To find which of 11 crystals of two elements has a minimum direct gap of 0.918 eV within 0.200 eV, I calculated the candidates one by one with r2SCAN in GPAW. The structures used here are those obtained from an earlier relaxation with PBEsol.

Each candidate's mean atomic mass is known in advance, as shown in the table below.

```
candidate    structure  mean atomic mass (u)
MgTe3          P-42_1m                101.78
Cs3Sb            Fm-3m                130.12
GeSe2            I-42d                 76.86
BaTe3          P-42_1m                130.03
CsCl         CsCl type                 84.18
GeO2          P4_12_12                 34.88
CaCl2             Pnnm                 36.99
SiO2            P3_121                 20.03
SnO2          P4_2/mnm                 50.24
AlSb       zinc blende                 74.37
Si3N4            Fd-3m                 20.04
```

To choose among the candidates, I relied on earlier results for crystals of two elements: in these, the minimum direct gap is mostly smaller where the mean atomic mass is higher. The first candidate is AlSb, whose minimum direct gap comes out as 2.083 eV. To bring the result down, I turned to MgTe3, which has a higher mean atomic mass of 101.78 u. Its result is 0.981 eV. With this result, the crystal meets the target value 0.918 eV, and no further candidates were needed.